## Biaxial strain in the (001) plane as a means of setting the in-plane stress of Zn2PdPt (Pmmm)

Using UPET with PET-OMAD-S, we determine the biaxial strain in the (001) plane at which the in-plane stress of Zn2PdPt (Pmmm) comes to 4.923 GPa, allowing a tolerance of 0.500 GPa. Runs are limited to -2, -1, +1 and +2 %, and no intermediate settings are available.

A first calculation is made at +1 % and gives 2.662 GPa.

Physically, more stretching needs more tensile stress. As the value so far is too low, the next run was made with +2 %, which yields 5.223 GPa. This agrees with the target of 4.923 GPa within the tolerance, and the search ends after two runs.